# Finding the strain along [001] under uniaxial stress at which BaSrHf2O6 (P4/mmm) reaches a target uniaxial stress

Calculations with r2SCAN in VASP 6.6.1 were used to determine the strain along [001] under uniaxial stress at which BaSrHf2O6 (P4/mmm) attains a uniaxial stress of -3.379 GPa, within 0.300 GPa. Only the settings -1, -0.5, +0.5 and +1 % are accessible in the present set of runs.

Starting from +1 %, we obtain 3.116 GPa.

At this stage the result was too high. It is known that more stretching needs more tensile stress, so +0.5 % was chosen next, giving 1.603 GPa.

Linear estimation from the last two results places the target near -1.15 %, so we ran -1 %, which yields -3.453 GPa.

This lies within the tolerance, and the search for -3.379 GPa ended after three runs.